# A wanted lattice parameter c for ZnCd5SeS5 (P3m1): finding the right pressure

For ZnCd5SeS5 (P3m1), a lattice parameter c of 20.36 Å is wanted, with a tolerance of 0.01 Å. The pressure is changed from run to run, and the lattice parameter c is calculated each time with PBE in the unnamed code. The choice of settings is limited, since a run can be set up only at 0, 0.5, 1 and 1.5 GPa.

The first run is made at 0 GPa, and a value of 20.51 Å is obtained. So far the result is too high. It is known that pressure usually shortens the lattice parameters. Accordingly, 1 GPa is tried next, and 20.40 Å is obtained. From the last two runs, a straight line gives about 1.36 GPa for the target. The closest available setting, 1.5 GPa, is chosen, and 20.36 Å is found. This is within the tolerance, so the search is complete.